For SrC2 (I4/mmm), the aim is a transverse strain of 0.15 %, within 0.03 %, and the strain along [110] under uniaxial stress needed for it is sought through calculations with PBE in CP2K. Runs could be performed at -2, -1, +1 and +2 % and at no other settings.

To begin with, a run at +2 % gives −0.27 %. Here the value was too low, and a crystal that is stretched in one direction usually shrinks across it. The next setting chosen on that basis was +1 %, giving −0.14 %. A straight line through the last two runs reaches the target at about −1.2 %. The nearest available setting is −1 %, which gives 0.14 %. That result is within the tolerance, and no further runs were needed.